### Identifying a crystal with a target change in volume per atom among indium-doped crystals

Which of 16 indium-doped crystals has a change in volume per atom of 0.95 %, within 0.20 %? We calculated the change in volume per atom with PBEsol in VASP 6.6.1, one candidate at a time. As a starting point, the table below lists the distance to the site's neighbours of each candidate as obtained in earlier calculations.

```
candidate,crystal structure,defect,mean distance to neighbours (Å)
MgCu2,R-3m,"In-doped, −1.5% biaxial strain in the (111) plane, cell of 24 atoms",2.90
ZnCd5Se6,R3,"In-doped, cell of 24 atoms",2.72
SnTe,I4/mmm,"In-doped, +1% biaxial strain in the (001) plane, cell of 32 atoms",3.19
HfSnO4,Cmmm,"In-doped, +3% biaxial strain in the (001) plane, cell of 24 atoms",2.18
Zn2SiO4,I-42d,"In-doped, cell of 28 atoms",2.04
Na2LiSbO4,P-6m2,"In-doped, −1% biaxial strain in the (0001) plane, cell of 32 atoms",2.07
Co3Sn2S2,R-3m,"In-doped, cell of 28 atoms",2.71
BaSrTiSnO6,I-4,"In-doped, cell of 40 atoms",2.11
HgSiN2,R3m,"In-doped, cell of 28 atoms",2.04
AlGa5P6,P3m1,"In-doped, cell of 36 atoms",2.51
Y3TlC,Pm-3m,"In-doped, cell of 40 atoms",3.44
MgO,rock salt,"In-doped, cell of 32 atoms",2.25
CdSiAs2,I-42d,"In-doped, cell of 32 atoms",2.66
TiAl,P4/mmm,"In-doped, cell of 32 atoms",2.88
Si2GeO6,C2,"In-doped, cell of 36 atoms",2.01
Hf2Ge,I4/mcm,"In-doped, cell of 24 atoms",2.83
```

Among indium-doped crystals, a larger distance to the site's neighbours has mostly been found together with a smaller change in volume per atom in earlier results, and the selection of candidates was guided accordingly.

The calculation for In-doped Hf2Ge, taken first, gives 1.94 %. To lower the result, we selected a crystal with a larger distance to the site's neighbours: In-doped MgCu2, at 2.90 Å. Its calculation yields −0.02 %. As the result falls short of the target, we turned to a crystal with a smaller distance to the site's neighbours, namely In-doped TiAl (2.88 Å), which yields 1.02 %. This agrees with the target of 0.95 % within the tolerance, so this crystal is the one sought, identified after three runs.